Which of 10 crystals that contain germanium has an effective electron mass of 1.476 mₑ, within 0.050 mₑ? Runs with r2SCAN in VASP test one candidate at a time. The structures used here come from a relaxation with PBEsol. That step came first.

The candidates and their band gap, as known from earlier calculations, are as follows.

```
candidate          band gap (eV)
ZrSi2GeO8 (Cmm2)           3.118
MgGeN2 (R-3m)              2.987
GeSn3O8 (C2/m)             1.574
LaTaGe2O8 (I-4m2)          3.481
ZrHfGe2O8 (P2)             4.171
SiGeSn2O8 (Cmmm)           2.156
WGeO5 (Cm)                 2.445
Mg3SiGe2N6 (P31c)          0.983
HfGeO4 (Pmn2_1)            2.738
KNaGeF6 (F-43m)            6.921
```

For crystals that contain germanium, earlier results link band gap and effective electron mass. A larger band gap mostly comes with a larger effective electron mass. The choice below follows this.

Mg3SiGe2N6 is calculated first. The effective electron mass is 0.214 mₑ. Too low. So the next candidate has a larger band gap. This is ZrHfGe2O8, at 4.171 eV. Result: 1.455 mₑ. This crystal meets the target. The search is complete.